The aim is to locate the biaxial strain in the (100) plane for which the density of SiGeN2O (Cm) comes to 3.78 g/cm³ within 0.01 g/cm³, using PBE in GPAW 26.7.0. We can run the calculation at -2.4, -1.6, -0.8 and 0 % and at no other setting.

The search begins at 0 %, which gives 3.64 g/cm³.

At this point the result is too low. We know that stretching a crystal usually lowers its density, so the search moves to −0.8 %, and that run gives 3.68 g/cm³.

Following a linear estimate based on the last two runs, the target lies near −2.80 %. The nearest available choice, −2.4 %, gives 3.78 g/cm³.

This is close enough to the target of 3.78 g/cm³, and the search ends after three runs.